## Finding the biaxial strain in the (0001) plane that gives LuAuGe (P6_3mc) a chosen product of resistivity and mean free path

We want to know at which biaxial strain in the (0001) plane the product of resistivity and mean free path of LuAuGe (P6_3mc) comes to 63.016 ×10⁻¹⁶ Ω m², allowing a deviation of 0.900 ×10⁻¹⁶ Ω m². Calculations with PBEsol in the unnamed plane-wave code give the answer. The set of allowed settings is limited to 0, +1.5, +3 and +4.5 %.

At 0 %, the first run gives a value of 80.826 ×10⁻¹⁶ Ω m². The first run used a setting at one end of the range, and its value came out too high. Only settings on one side remain, so the next run uses +3 %. It gives 68.588 ×10⁻¹⁶ Ω m². From the last two runs, a linear estimate gives about +4.4 %. The run at +4.5 %, the nearest setting available, yields 63.619 ×10⁻¹⁶ Ω m². With this result close enough to 63.016 ×10⁻¹⁶ Ω m², the search ends after three runs.

All runs described so far are summarised below, in the order in which they were performed.

\begin{tabular}{lr}
\hline
strain (\%) & resistivity × mean free path (×10⁻¹⁶ Ω m²) \\
\hline
0 & 80.826 \\
3 & 68.588 \\
4.5 & 63.619 \\
\hline
\end{tabular}